## Locating a prescribed mean nearest-neighbour distance among crystals of space group C2/c that contain oxygen

A search was undertaken among 8 crystals of space group C2/c that contain oxygen for a mean nearest-neighbour distance of 1.7436 Å, within 0.0100 Å. Candidates are treated individually, with SevenNet-0 in SevenNet 0.13.0. The known values of mean atomic mass for the candidates are collected in the table below.

\begin{tabular}{lr}
\hline
candidate & mean atomic mass (u) \\
\hline
CO2 & 14.67 \\
MgTiO3 & 24.03 \\
SnO2 & 50.24 \\
ZnSi2SnO6 & 33.63 \\
ZrMo2O8 & 37.37 \\
GeO2 & 34.88 \\
Li2ZrO3 & 25.52 \\
SiO2 & 20.03 \\
\hline
\end{tabular}

Among crystals of space group C2/c that contain oxygen, earlier results indicate that a higher mean atomic mass mostly goes with a larger mean nearest-neighbour distance. The selection of candidates is guided accordingly.

The search started from CO2, for which the calculated mean nearest-neighbour distance is 1.3814 Å.

Since the value falls short of the target, the next candidate was chosen with a higher mean atomic mass. This is GeO2, at 34.88 u, and the result was 1.7483 Å.

The result matches the target of 1.7436 Å, so this is the crystal that was looked for.